We looked for a crystal among 12 antimony-doped crystals whose change in volume per atom is 2.08 %, with a tolerance of 0.10 %. Each candidate was calculated in turn with MACE-MPA-0+D3(BJ) in MACE. For each candidate, the distance to the site's neighbours is known from previous calculations:

```
candidate,crystal structure,defect,mean distance to neighbours (Å)
Ga4TeSe3,P3m1,"Sb-doped, cell of 32 atoms",2.6094
Si2GeN4,Pm,"Sb-doped, cell of 28 atoms",1.9378
BeCdSeS,R3m,"Sb-doped, cell of 28 atoms",2.3634
GaIn3Se4,P3m1,"Sb-doped, cell of 32 atoms",2.7856
Mo4Se3S5,P3m1,"Sb-doped, cell of 36 atoms",2.7389
MgCdSe2,I-42d,"Sb-doped, cell of 32 atoms",2.7160
Cu2ZnSnSe4,I-4,"Sb-doped, cell of 32 atoms",2.6998
Al8Se7S,Pm,"Sb-doped, cell of 32 atoms",2.6116
W3MoSe8,P-6m2,"Sb-doped, cell of 36 atoms",2.7404
Bi4Te3Se3,Cm,"Sb-doped, cell of 30 atoms",3.0141
ZnO,wurtzite,"Sb-doped, cell of 36 atoms",2.1899
PtSnSe2S2,P3m1,"Sb-doped, cell of 24 atoms",2.6488
```

Our choice was guided by earlier results for antimony-doped crystals, where those with a larger distance to the site's neighbours mostly have a smaller change in volume per atom.

The first candidate is Sb-doped GaIn3Se4, and its change in volume per atom comes out as 0.74 %. This is too low, so next we tried a crystal with a smaller distance to the site's neighbours: Sb-doped BeCdSeS, whose distance to the site's neighbours is 2.3634 Å. It gives 2.12 %. That is close enough, so this is the one.